## Which of the sheets that contain sulfur has the wanted minimum direct gap

We search 10 sheets that contain sulfur for a minimum direct gap of 1.157 eV, with a tolerance of 0.040 eV. Candidates are calculated one by one using rVV10 in the unnamed plane-wave code.

Known values of the mean nearest-neighbour distance from earlier calculations are given for all candidates in the table below.

| candidate | form | mean nearest-neighbour distance (Å) |
|---|---|---|
| Bi4Sb2Te8S | 2 layers | 3.0799 |
| W2MoS6 | 3 layers | 2.4355 |
| Bi4Se3S3 | 2 layers | 2.7667 |
| GeS | 2 layers | 2.4658 |
| PdS2 | single layer | 2.2035 |
| As2Te2S | parallel, Te over As | 2.8168 |
| MoSeS | 3 layers | 2.4768 |
| In2SiS3 | 2 layers | 2.4000 |
| InSbS | 2 layers | 2.6715 |
| GeSnBi4S8 | 2 layers | 2.7720 |

Earlier results for sheets that contain sulfur show that those with a larger mean nearest-neighbour distance mostly have a smaller minimum direct gap. This guides the choice of the next candidate.

The first candidate is MoSeS. Its minimum direct gap comes out as 1.365 eV.

This is too high, so the next candidate has a larger mean nearest-neighbour distance: InSbS, with 2.6715 Å. It gives 1.317 eV.

The result exceeds the target. We pick a crystal with a larger mean nearest-neighbour distance, GeSnBi4S8 at 2.7720 Å, and obtain 0.661 eV.

A straight line through the last two results puts the target at a mean nearest-neighbour distance of about 2.6960 Å. Of those left, Bi4Se3S3 comes nearest (2.7667 Å), and it gives 1.041 eV.

This search ends after four runs with no match for the target of 1.157 eV. By the search rule, the mean nearest-neighbour distance of the wanted crystal should lie between 2.6715 Å and 2.7667 Å. No candidate left on the list has a mean nearest-neighbour distance there. The best result so far was that of Bi4Se3S3, at 1.041 eV.